Search among 11 films with (110) faces that contain oxygen for a minimum direct gap of 3.316 eV within 0.090 eV, calculating one candidate at a time with PBEsol in VASP. Each candidate already has a calculated mean nearest-neighbour distance, listed below.

| candidate | crystal structure | film | mean nearest-neighbour distance (Å) |
|---|---|---|---|
| SnO2(110) | I4_1/amd | 4.3 Å | 1.981 |
| Y2Si2O7(110) | C2/m | 5.4 Å | 1.736 |
| NbBO4(110) | I4_1/amd | 8.8 Å | 1.569 |
| LiInO2(110) | I4_1/amd | 4.6 Å | 2.023 |
| NaSbO2(110) | C2/c | 9.2 Å | 2.062 |
| Sc2Si2O7(110) | C2/m | 15.2 Å | 1.712 |
| V2Zn2O7(110) | C2/m | 5.0 Å | 1.767 |
| TaBO4(110) | I4_1/amd | 8.8 Å | 1.573 |
| TiO2(110) | I4_1/amd | 5.3 Å | 1.813 |
| BaO2(110) | I4/mmm | 13.3 Å | 1.865 |
| LaSO(110) | Cmce | 5.4 Å | 2.145 |

Among films with (110) faces that contain oxygen, a larger mean nearest-neighbour distance has mostly gone with a smaller minimum direct gap in earlier results. The choice follows this.

First candidate: LaSO(110), minimum direct gap 2.136 eV. The result is too low, so BaO2(110) follows, its mean nearest-neighbour distance smaller at 1.865 Å. Result 2.167 eV. The value lies below the target, and a candidate with a smaller mean nearest-neighbour distance is taken: TaBO4(110) (1.573 Å), which gives 3.342 eV. This crystal meets the target of 3.316 eV within tolerance. Search ends.